At which pressure does the Fermi velocity of VInSnC (P3m1) come to 2.66 ×10⁵ m/s, within a tolerance of 0.01 ×10⁵ m/s? This is established through calculations with PBEsol using SIESTA. For this purpose, computations are limited to the values 0, 0.5, 1, 1.5 and 2 GPa.

The search begins at 0 GPa, where the result is 2.94 ×10⁵ m/s. A result above the target at the outermost setting leaves only one direction open for the search. The calculation proceeds to 1 GPa, which gives 2.85 ×10⁵ m/s. The last step went in the right direction but not far enough. The next run is therefore made at 2 GPa, further along, and gives 2.66 ×10⁵ m/s. With this result the target of 2.66 ×10⁵ m/s is met within the tolerance, and the search is complete.

The runs described above are listed in the following table in the order in which they were carried out.

```
pressure (GPa)  mean Fermi velocity (×10⁵ m/s)
0                                         2.94
1                                         2.85
2                                         2.66
```